**Searching crystals that contain silver for a target volume per atom**

Which of 13 crystals that contain silver has a volume per atom of 18.240 Å³, within 0.600 Å³? We calculated the volume per atom with PBE in VASP 6.6.1, one candidate at a time.

The table lists the mean atomic mass of each candidate, which was already known.

| candidate | structure | mean atomic mass (u) |
|---|---|---|
| NbVAg2O6 | R3 | 46 |
| Zr2Ag | I4/mmm | 97 |
| Al5AgWMo | P4/mmm | 65 |
| AlAgO2 | P6_3/mmc | 42 |
| Ag2As2Te3S3 | Cm | 84 |
| InAgB4C4 | P2/m | 31 |
| NiCuAgSn | Pmm2 | 87 |
| LiAg5F6 | P-3m1 | 55 |
| AgRh | P4/nmm | 105 |
| InAgAuPd | P3m1 | 132 |
| Cs4InAgH8 | Cmmm | 54 |
| NiAg2Sn | Pm | 98 |
| Ag6SeC | P-6m2 | 92 |

Earlier results for crystals that contain silver show that those with a higher mean atomic mass mostly have a larger volume per atom. We used this to guide the choice. We began with NiCuAgSn, which gives 15.613 Å³. The result falls short of the target. NiAg2Sn, with its higher mean atomic mass of 98 u, gives 17.494 Å³. A straight line through the last two results points to a mean atomic mass near 102 u. The nearest candidate left is AgRh (105 u), and it gives 15.876 Å³. The result for AgRh runs against the expected trend. So the mean atomic mass does not fully determine the outcome. To raise the result, we chose InAgAuPd, whose mean atomic mass is higher (132 u). This gives 18.606 Å³. The result lies within the tolerance. This crystal is the one sought for a target of 18.240 Å³, found after four runs.